Calculations with rev-vdW-DF2 in CP2K 2026.2 are used to find out at which pressure the density of Nb3WSeS7 (P3m1) equals 5.64 g/cm³, within 0.03 g/cm³. Only the following settings are available for runs: 0, 1.5, 3 and 6 GPa.

The first run, at 0 GPa, gives 5.48 g/cm³.

At this stage the value is too low. Physics helps with the next step: pressure raises the density. We therefore choose 1.5 GPa, which gives 5.64 g/cm³.

This result is close enough to the target of 5.64 g/cm³, and we stop here after two runs.